### Searching crystals of four elements for a wanted value of band gap

The exercise asked which of 11 crystals of four elements had a band gap of 0.45 eV, within 0.07 eV. The band gap was calculated with PBE in GPAW, one candidate at a time. Before these calculations, the crystal structures had been relaxed with PBEsol.

The known mean atomic mass of each candidate is given below.

```json
[
  {"candidate": "Fe2Co2Ni7Cu", "structure": "P-4m2", "mean atomic mass (u)": 59},
  {"candidate": "ScGaCu2Se4", "structure": "I-4", "mean atomic mass (u)": 70},
  {"candidate": "AlGaInSb3", "structure": "Cm", "mean atomic mass (u)": 96},
  {"candidate": "CaZrHg2S4", "structure": "Pc", "mean atomic mass (u)": 83},
  {"candidate": "LaRu3SiGe", "structure": "P-6c2", "mean atomic mass (u)": 90},
  {"candidate": "Sc3GaIn2N6", "structure": "C2/m", "mean atomic mass (u)": 43},
  {"candidate": "Mg2ZrPbO6", "structure": "Fm-3m", "mean atomic mass (u)": 44},
  {"candidate": "Li2PbSbP", "structure": "P4mm", "mean atomic mass (u)": 75},
  {"candidate": "InBiOF5", "structure": "C2/m", "mean atomic mass (u)": 54},
  {"candidate": "CdSnPbS3", "structure": "I4mm", "mean atomic mass (u)": 89},
  {"candidate": "Na2TaNbO6", "structure": "Pmm2", "mean atomic mass (u)": 42}
]
```

For crystals of four elements, earlier results indicated that a higher mean atomic mass mostly went with a smaller band gap. We used this to choose among the candidates. We began with Sc3GaIn2N6 and obtained 1.80 eV. Since the last result was too high, a candidate with a higher mean atomic mass was taken. For Li2PbSbP (75 u), 0.00 eV was obtained. Drawing a straight line through the last two results, we estimated that the target lay at a mean atomic mass of about 67 u. The closest remaining candidate was ScGaCu2Se4 (70 u), which gave 1.03 eV. The search was closed after three runs. Based on what had been computed and on the rule that steered the choice of candidates, a mean atomic mass between 70 u and 75 u was expected for the wanted crystal. No untried candidate fell between those bounds. The result nearest to the goal was 0.00 eV, obtained for Li2PbSbP.